Computational search for a given density in crystals of space group Cm that contain arsenic

From a set of 12 crystals of space group Cm that contain arsenic, a crystal with a density of 5.9 g/cm³, within 0.2 g/cm³, is to be found by successive PBE calculations with CP2K. The mean atomic mass of each candidate, known beforehand, is listed below.

| candidate | mean atomic mass (u) |
|---|---|
| Ta4AsP3 | 111.46 |
| Al3Ga2Sb2As3 | 68.87 |
| AlGaIn4As5P | 80.13 |
| Nb4AsP3 | 67.43 |
| Ag2As2Se3S3 | 69.87 |
| Ga2In3As2P3 | 72.67 |
| AlIn3Sb2As2 | 95.60 |
| TaAsP | 95.62 |
| TaNb3Sb2As2 | 106.63 |
| Cu2AuAsSe3S | 83.49 |
| AlGa3Bi2As2 | 100.49 |
| Al3In2SbAs4 | 73.20 |

In previous results for crystals of space group Cm that contain arsenic, the mean atomic mass and the density tend to rise together, so a higher mean atomic mass is taken to indicate a higher density when candidates are selected.

Ta4AsP3 is calculated first and gives 11.4 g/cm³.

As the result is too high, Al3In2SbAs4 is calculated next, its mean atomic mass of 73.20 u being lower. It yields 4.5 g/cm³.

A linear estimate from the last two results puts the target near a mean atomic mass of 80.96 u. The nearest remaining candidate, AlGaIn4As5P, with 80.13 u, yields 4.9 g/cm³.

Linear estimation based on the last two results indicates a mean atomic mass of roughly 97.45 u. The candidate nearest to this, TaAsP at 95.62 u, results in 9.2 g/cm³.

Taking a straight line through the preceding two results, a mean atomic mass near 83.73 u is predicted. Among the remaining crystals, Cu2AuAsSe3S (83.49 u) is nearest and yields 6.0 g/cm³.

This result is within the tolerance, so this crystal was identified as the one sought.